### Finding the biaxial strain in the (010) plane that gives TiPO4 (Cmcm) a chosen density

Our task is to find the biaxial strain in the (010) plane that brings the density of TiPO4 (Cmcm) to 3.705 g/cm³, within 0.004 g/cm³. Each trial is a calculation with PBEsol, run in SIESTA 5.4.2. Runs can only be made at -1, -0.5, 0, +0.5 and +1 %.

Our first run is at 0 %. It yields 3.725 g/cm³. Here the result is too high. Since stretching a crystal usually lowers its density, we can tell where to look rather than guess. The next run uses +1 %, and it yields 3.685 g/cm³.

Following the straight line through the last two runs leads to about +0.50 %. So the next run is at +0.5 %, which yields 3.705 g/cm³. This is within the tolerance of the target, so the search ends after three runs.